**Finding the biaxial strain in the (001) plane that gives La3InN (Pm-3m) the wanted volume per atom**

Which biaxial strain in the (001) plane gives La3InN (Pm-3m) a volume per atom of 26.131 Å³, within 0.050 Å³? Calculations with MACE-MPA-0 in MACE settle this. We can run the calculations only at -3, -2, -1 and 0 %.

Starting at 0 %, we obtain 26.783 Å³.

The current value is too high. Physics tells us that stretching a crystal usually gives it more volume. On that basis we pick -2 % next and get 26.138 Å³. The result falls within the tolerance, and we stop after two runs.